Sought: the biaxial strain in the (001) plane at which PbS (rock salt) has a mean nearest-neighbour distance of 2.971 Å, within 0.002 Å. Calculations with PET-MAD-S 1.6 in UPET. Of all settings, only 0, +1.2, +2.4 and +3.6 % can be used for runs.

First run at 0 % gives 2.991 Å.

With the value from the extreme setting too high, the search moves inward to +2.4 %, which gives 2.971 Å. The search is complete after two runs, as this result lies within tolerance.